# Biaxial strain in the (10-10) plane needed for a given volume per atom in Y2ScAlN4 (R-3m)

Target: a volume per atom of 11.785 Å³ ± 0.010 Å³ for Y2ScAlN4 (R-3m). Setting varied: biaxial strain in the (10-10) plane. Method: LDA, run in CP2K. The accessible settings are limited to 0, +0.5, +1 and +1.5 %.

First run: 0 %, giving 11.713 Å³. +1 % is chosen next, because the value is too low and stretching a crystal usually gives it more volume. It gives 11.867 Å³. Drawing a straight line through the last two results puts the target near +0.47 %. The run at +0.5 %, the nearest setting, gives 11.789 Å³. This lies within the tolerance of the target, so no further run is needed. Total: three runs.